The aim is to find the biaxial strain in the (001) plane that brings the density of SrTiO3 (cubic perovskite) to 5.27 g/cm³, to within 0.02 g/cm³. Calculations use LAK in VASP 6.6.1. Any run has to use one of -4.5, -3, -1.5 and 0 %.

At -1.5 %, the first result is 5.08 g/cm³.

It is known that stretching a crystal usually lowers its density. As the current value is too low, the search moves to -3 % and obtains 5.18 g/cm³.

From a straight line through the two latest results, the target should lie near -4.4 %. The closest setting, -4.5 %, gives 5.28 g/cm³.

The target of 5.27 g/cm³ is thus met within the tolerance after three runs.